# Finding the strain along [0001] under uniaxial stress that gives LiTaO3 (R-3c) the mean nearest-neighbour distance I want

The aim is to locate the strain along [0001] under uniaxial stress for which the mean nearest-neighbour distance of LiTaO3 (R-3c) comes to 1.9667 Å within 0.0005 Å, using PBEsol in the unnamed code. We can run the calculation at -2, -1, 0, +1 and +2 % and at no other setting.

A first calculation at 0 % comes out at 1.9709 Å. That is too high, and since a single run does not show which way to go, a second run was made at +2 %, giving 1.9656 Å. The target lies between the results at 0 % and +2 %, so the next run is at +1 %, in between, and it gives 1.9682 Å. No available setting hits the target. The neighbouring settings +1 % and +2 % bracket 1.9667 Å, yet both miss it by more than the tolerance, with +2 % coming closest at 1.9656 Å. Interpolating linearly between them puts the target at roughly +1.6 %.